### Setting the biaxial strain in the (0001) plane so that NaAuC2N2 (R-3) has the required in-plane stress

Task: determine the biaxial strain in the (0001) plane for which the in-plane stress of NaAuC2N2 (R-3) equals 0.19 GPa to within 0.03 GPa, using r2SCAN calculations in VASP 6.6.1. Restrict the search to -1, -0.5, +0.5 and +1 %, since these are the only settings at which runs can be carried out.

At +1 % the result is 0.33 GPa. The current result is too high. Given that more stretching needs more tensile stress, -0.5 % is the sensible next choice, and it yields -0.18 GPa. Linearly, the target would lie at about +0.59 %. The closest setting available is +0.5 %. It gives 0.17 GPa. This is within the tolerance of the target, so the search ends here.